At which biaxial strain in the (001) plane does the volume per atom of CuAg5Sn2 (Pmm2) reach 17.21 Å³, within 0.04 Å³? Calculations with PBEsol in VASP 6.6.1 can answer this. Runs were possible at a fixed set of settings only. These were -3, -1.5, 0, +1.5 and +3 %.

The search begins at 0 %, with a result of 17.49 Å³.

It is known that stretching a crystal usually gives it more volume. With the value too high, the search turns to -3 %. The result there is 17.21 Å³.

That meets the target of 17.21 Å³, so the search is over.